Using r2SCAN in the unnamed code, we went through 16 crystals of four elements one candidate at a time, looking for one with a maximum zone-centre phonon frequency without LO shift of 236.73 cm⁻¹, within 20.00 cm⁻¹.

Each candidate's bulk modulus is already available from earlier calculations, and we list these values here.

| candidate | structure | bulk modulus (GPa) |
|---|---|---|
| Ba2SnPbO6 | Fm-3m | 124.6 |
| Y2Sc3AlN6 | C2/m | 196.6 |
| NbAlWC | P-6m2 | 206.6 |
| Ga4SbAsP2 | Pm | 72.2 |
| Ba2SrHf3O9 | P4/mmm | 171.9 |
| KLaSn2O6 | Pmm2 | 167.9 |
| AlB2Sb2As | P3m1 | 89.9 |
| MgAlInO4 | R3m | 175.1 |
| YGa2InO6 | P-3m1 | 188.7 |
| CuSnPF | P4/mmm | 77.2 |
| La4CdS6O | P6_3mc | 73.6 |
| CdHgSeS | Pmm2 | 54.9 |
| LaSc2S4Cl | P4/mmm | 59.2 |
| Zn4Hg2Te3Se3 | P3m1 | 50.8 |
| Ba3ZrSn2O9 | P4/mmm | 159.9 |
| TiTaAlW | F-43m | 187.9 |

We are guided by earlier results for crystals of four elements, in which a higher bulk modulus mostly came with a higher maximum zone-centre phonon frequency without LO shift.

Calculating AlB2Sb2As first, we find a maximum zone-centre phonon frequency without LO shift of 607.64 cm⁻¹.

The value lies above the target, so we move to Zn4Hg2Te3Se3, whose lower bulk modulus of 50.8 GPa should help. It gives 228.73 cm⁻¹.

This is within the tolerance of the target value, so this crystal is the one we were looking for, found after two runs.